## Biaxial strain in the (001) plane required for a target band gap of Ba2ZnSb2 (Ibam)

Target: a band gap of 0.79 eV for Ba2ZnSb2 (Ibam), within 0.01 eV, set by biaxial strain in the (001) plane. Runs use mBJ in VASP 6.6.1. Structures had been relaxed with PBEsol before these calculations. Runs can be performed at -1, -0.5, 0, +0.5 and +1 % and at no other setting.

First run: 0 %, with 0.82 eV. Too high, with no direction known from one run. A second run at -1 % gives 0.75 eV. A linear estimate from the last two runs puts the target near -0.43 %. The closest setting available is -0.5 %, which gives 0.78 eV. The result is within the tolerance, so the search stops here, after three runs.